# Mean nearest-neighbour distance of SiO2 (rutile) as a function of biaxial strain in the (100) plane

The goal is the biaxial strain in the (100) plane at which SiO2 (rutile) has a mean nearest-neighbour distance of 1.788 Å, to within 0.001 Å. Runs use PBE in SIESTA 5.4.2. Runs are restricted to -1, -0.5, 0, +0.5 and +1 %, and no other settings can be requested.

The search begins at 0 %, with a result of 1.778 Å. So far the result is too low. It is known that stretching a crystal usually moves its atoms apart, so +0.5 % is the next setting to try. It gives 1.783 Å. A straight line through the two latest runs hits the target near +1.00 %, so the next run is at +1 %. It gives 1.788 Å. This matches the target of 1.788 Å within tolerance. The search stops after three runs.